Finding the biaxial strain in the (110) plane at which Ba2ZrPbO6 (P4/mmm) reaches a given band gap

At which biaxial strain in the (110) plane does the band gap of Ba2ZrPbO6 (P4/mmm) reach 1.67 eV, within 0.01 eV? Calculations with r2SCAN in VASP answer this. Structures were relaxed beforehand with PBE. We can run at -1, -0.5, 0, +0.5 and +1 % and at no other setting.

The first run, at 0 %, gives 1.54 eV. That is too low, and one run does not show which way to go, so a second run follows at +1 %. It gives 1.42 eV. A straight line through the last two runs reaches the target near -1.08 %. The nearest available setting, -1 %, gives 1.67 eV. That is within tolerance, so no further run is needed. The search took three runs.